For In5As3N2 (R3m), the strain along [0001] under uniaxial stress giving a volume per atom of 22.89 Å³, to within 0.01 Å³, was sought through a series of calculations with PET-OMAD-S in UPET. At no setting other than -0.8, 0, +0.8 and +1.6 % was a run possible.

The first run, at +0.8 %, gave 22.81 Å³. The result up to this point was too low. Because stretching a crystal usually gives it more volume, the setting was changed to +1.6 %. This gave 22.89 Å³. The result lay within the tolerance around the target of 22.89 Å³, so no further run was made.